We want the biaxial strain in the (001) plane at which Sn2P2O7 (P2_1/c) has a band gap of 3.387 eV, give or take 0.010 eV. The runs below use PBEsol in Quantum ESPRESSO 7.5. For this one, runs can be done at -1.5, 0, +1.5 and +3 % and nowhere in between.

At 0 % the result is 3.213 eV. This falls short of the target. To find out which way to move, the next run is at +1.5 %, and it comes out at 3.292 eV.

Drawing a straight line through the last two points puts the target near +3.3 %. The closest setting I can use is +3 %, and it gives 3.382 eV. That meets the target within the tolerance, and the search ends here.